The task is to find, among 10 crystals of space group F-43m, a crystal whose effective electron mass is 0.70 mₑ, allowing a deviation of 0.02 mₑ. We calculate the candidates one after another with GLLB-SC in GPAW. It should be mentioned that the crystal structures were taken from an earlier relaxation with PBEsol. The following table gives the band gap for every candidate. These values were obtained in earlier calculations.

```json
[
  {"candidate": "Si5PbN8", "band gap (eV)": 3.60},
  {"candidate": "BaNaZrBiO6", "band gap (eV)": 3.36},
  {"candidate": "Si4GePbN8", "band gap (eV)": 3.14},
  {"candidate": "Si5SnN8", "band gap (eV)": 5.79},
  {"candidate": "Si5GeN8", "band gap (eV)": 5.74},
  {"candidate": "HfSiO4", "band gap (eV)": 9.55},
  {"candidate": "SiGe5N8", "band gap (eV)": 3.77},
  {"candidate": "HfSi4GeN8", "band gap (eV)": 4.68},
  {"candidate": "CsKAgBiBr6", "band gap (eV)": 2.28},
  {"candidate": "ZrSiO4", "band gap (eV)": 9.11}
]
```

It helps to know a trend seen in earlier results for crystals of space group F-43m: a larger band gap usually comes with a larger effective electron mass. We rely on this trend when picking candidates. A first calculation is made for CsKAgBiBr6. The result is 0.29 mₑ. This is too low, so we next choose a crystal with a larger band gap: ZrSiO4, whose band gap is 9.11 eV. It gives 0.71 mₑ. Since the value lies within the tolerance, this is the crystal we set out to find. In total the search required two runs.